The aim is the share of Sr replaced by Ca that brings the maximum zone-centre vibration frequency of Sr2HgSn (I4/mmm) to 169.2 cm⁻¹ within 3.0 cm⁻¹. The calculations use BLYP in SIESTA. Calculations are available only at 0, 25, 50, 75 and 100 %.

At 25 %, the first calculation yields 140.6 cm⁻¹. The value is too low. One run cannot indicate the direction, so we add a second run at 0 %, which gives 125.6 cm⁻¹. The linear estimate from the last two runs places the target near 73 %. We run at 75 %, the closest available setting, and obtain 167.9 cm⁻¹. The result meets the target of 169.2 cm⁻¹ within the tolerance, ending the search after three runs.